Sought is the crystal among 14 films with (11-20) faces with a surface energy of 0.39 J/m², within 0.04 J/m². The surface energy is calculated one candidate at a time with PET-MAD-S 1.6 in UPET 0.3.1. From previous calculations, the mean nearest-neighbour distance is available for each candidate. These values are given below.

\begin{tabular}{lrrr}
\hline
candidate & crystal structure & film & mean nearest-neighbour distance (Å) \\
\hline
GaInSb2(11-20) & R3m & 4.4 Å & 2.6632 \\
MgCdSe2(11-20) & P3m1 & 6.5 Å & 2.5469 \\
InGaZnO4(11-20) & R3m & 5.0 Å & 1.9336 \\
Zn5Te3Se2(11-20) & R3m & 8.5 Å & 2.5030 \\
Zn4TeSe2S(11-20) & P3m1 & 8.2 Å & 2.3822 \\
GeSnTeSe(11-20) & R3m & 4.2 Å & 2.6838 \\
GaInAsN(11-20) & P3m1 & 5.7 Å & 2.0682 \\
In2AsP(11-20) & P3m1 & 4.2 Å & 2.5200 \\
CdTe(11-20) & wurtzite & 11.7 Å & 2.7965 \\
Si2GeSnC2(11-20) & P3m1 & 7.0 Å & 1.9772 \\
Li2Pt(11-20) & P6/mmm & 10.4 Å & 2.4650 \\
AlInBi2(11-20) & R-3m & 6.4 Å & 2.9085 \\
Ga2CS(11-20) & R3m & 7.0 Å & 2.0160 \\
Mo2C(11-20) & P-3m1 & 7.7 Å & 2.0598 \\
\hline
\end{tabular}

Among films with (11-20) faces, a larger mean nearest-neighbour distance has mostly been found together with a lower surface energy in earlier calculations, and the search is guided accordingly.

In2AsP(11-20) is calculated first, giving 0.50 J/m². Since the value is too high, MgCdSe2(11-20) is calculated next for its larger mean nearest-neighbour distance of 2.5469 Å. The result is 0.45 J/m². The result is too high. GaInSb2(11-20), whose mean nearest-neighbour distance is larger at 2.6632 Å, follows and gives 0.41 J/m². The search among the crystals ends here, since this one fulfils the condition.